Here the question is at which biaxial strain in the (001) plane the mean nearest-neighbour distance of Ge2SiN4 (P2_1/m) comes to 1.770 Å (within 0.001 Å). Calculations with LDA in CP2K provide the answer. Runs are available at 0, +0.5, +1 and +1.5 % and at no other settings.

A first run at 0 % returns 1.760 Å.

The value so far is too low. Since stretching a crystal usually moves its atoms apart, the next run moved to +1 %, which gave 1.767 Å.

A straight line through the last two runs reaches the target at about +1.43 %. The nearest available setting is +1.5 %, which gives 1.770 Å.

The result falls within the tolerance, so this setting is the one we keep.

The runs are gathered below, in the same order in which they were performed.

```
strain (%)  mean nearest-neighbour distance (Å)
0                                         1.760
1                                         1.767
1.5                                       1.770
```